Among 14 crystals that contain oxygen, the aim was to find one with a volume per atom of 12.13 Å³ within 0.20 Å³. The volume per atom was calculated for one candidate at a time with r2SCAN in the unnamed plane-wave code. The following table gives the mean atomic mass of each candidate, which was available beforehand.

| candidate | structure | mean atomic mass (u) |
|---|---|---|
| Ti3SbO2 | P-3m1 | 50 |
| LuYAl2O6 | Pmma | 41 |
| ScZn3InO6 | R3m | 41 |
| MgGe2TeO6 | Fm-3m | 39 |
| YCuSeO | P4/nmm | 62 |
| KLiTa2O6 | Fm-3m | 50 |
| TaNbO5 | Amm2 | 51 |
| Li2NbBiO6 | R-3 | 41 |
| La2Al3BiO9 | P-3m1 | 47 |
| Sr2GaOsO6 | Fm-3m | 53 |
| NbRuO4 | P2_1/c | 43 |
| Sr4CaO5 | I4/m | 47 |
| Li2GeO3 | Cmc2_1 | 22 |
| WSiO5 | I4mm | 42 |

Among crystals that contain oxygen, earlier results showed that the volume per atom was mostly larger where the mean atomic mass was higher, and candidates were chosen accordingly.

Starting with La2Al3BiO9, we obtained 10.78 Å³. The next candidate, Sr2GaOsO6, was chosen for its higher mean atomic mass of 53 u, because the previous value was too low. It gave 12.00 Å³. With this result, the crystal that was looked for had been found.